**A search of crystals that contain arsenic for a specified formation energy**

This section identifies a crystal among 11 crystals that contain arsenic whose formation energy equals −0.628 eV/atom within 0.020 eV/atom. Each candidate is calculated in turn with PBEsol+D3 in GPAW.

We list the volume per atom of all candidates, taken from earlier calculations, in the table below.

| candidate | volume per atom (Å³) |
|---|---|
| In2BiAs (P-4m2) | 31.887 |
| ZnBeSn2As4 (I-42m) | 22.904 |
| Ga3AsP2 (P3m1) | 21.049 |
| Al3AsP2 (P3m1) | 21.001 |
| AlIn2Sb2As (I-4m2) | 29.818 |
| Ga3SbAs2 (I-4m2) | 24.386 |
| AlInAs2 (P-4m2) | 24.894 |
| AlBAsN (R3m) | 12.272 |
| AlIn2AsP2 (Imm2) | 23.969 |
| MgSnAs2 (P3m1) | 26.822 |
| Al3AsP2 (Cm) | 21.016 |

We select candidates using earlier results for crystals that contain arsenic, in which a larger volume per atom mostly accompanies a higher formation energy.

1. The search begins with Al3AsP2 (P3m1), which yields −0.519 eV/atom.
2. This is too high, so we turn to a crystal with a smaller volume per atom: AlBAsN, with a volume per atom of 12.272 Å³, gives −0.623 eV/atom.

This crystal fulfils the criterion, which concludes the search.